We calculate the density of Nb (bcc) with EAM in LAMMPS at several values of the biaxial strain in the (001) plane, and stop when it reaches 8.587 g/cm³ within 0.010 g/cm³. We restrict the search to -1.5, -0.75, 0, +0.75 and +1.5 %, since the setup allows runs at these settings only.

At 0 %, the first calculation yields 8.524 g/cm³.

The result so far is too low. Since stretching a crystal usually lowers its density, the search moves to -1.5 %, which gives 8.639 g/cm³.

Drawing a straight line through the last two results, we expect the target at about -0.82 %. The closest setting we can use is -0.75 %, which gives 8.583 g/cm³.

The value is close enough to 8.587 g/cm³, so no further runs follow.